## Finding the biaxial strain in the (110) plane that gives Cs2SiCl2F4 (I4/mmm) a chosen strain normal to the plane

We want to find the biaxial strain in the (110) plane at which Cs2SiCl2F4 (I4/mmm) has a strain normal to the plane of −0.72 %, within 0.08 %. To find it, we use calculations with PBEsol, carried out in VASP. Calculations are available only at the following settings: -1, -0.5, +0.5 and +1 %.

A first run at −1 % yields 0.76 %. The value so far is too high. Since a crystal that is stretched in a plane usually gets thinner across it, the next setting should lie on the side this indicates, so we try +0.5 %. It gives −0.38 %. If we draw a straight line through the last two results, it meets the target near +0.95 %. We run at +1 %, the closest setting available, and obtain −0.77 %. The result lies within the tolerance, so no further runs are needed.